Finding the pressure that gives MgGeO3 (R-3) the Debye temperature I want

To find the pressure at which MgGeO3 (R-3) has a Debye temperature of 713.88 K (within 2.00 K), I ran a series of PBEsol calculations with VASP. We can run the calculation at 0, 4, 8 and 12 GPa and at no other setting.

A first calculation at 0 GPa comes out at 696.99 K. The first run used the setting at the very end of the range, and its result was too low, so the search continued with the settings on the only side left, beginning with 4 GPa. It gave 714.66 K. This is close enough to the target of 713.88 K, and the search ends after two runs.